With PBE in the unnamed code, the maximum zone-centre phonon frequency without LO shift of 11 crystals that contain tin is calculated in turn to find one within 30.00 cm⁻¹ of 516.23 cm⁻¹. For each candidate, the mean nearest-neighbour distance is known from earlier calculations:

```
candidate,mean nearest-neighbour distance (Å)
Si6GeSnC6 (R3m),1.944
Ge3Sn (P2/m),2.540
KTlSnF6 (P3m1),2.211
K2SnBr6 (Fm-3m),2.910
GeSn (Pmma),2.636
Ag2SnF6 (P-31m),2.119
CuAuSn4Bi4 (C2),2.889
Mg2HfSnO6 (R3),2.054
GeSn2Te2Se (P3m1),2.948
SnO2 (P6_222),1.949
MgSnB2O6 (R-3),1.532
```

The choice is guided by earlier results for crystals that contain tin: where the mean nearest-neighbour distance is larger, values of maximum zone-centre phonon frequency without LO shift are mostly lower.

1. Calculated first, Mg2HfSnO6 gives 694.27 cm⁻¹.
2. This is above the target. A candidate with a larger mean nearest-neighbour distance should help, and KTlSnF6 has one, at 2.211 Å. Its result is 521.94 cm⁻¹.

The search therefore ends here with the crystal sought.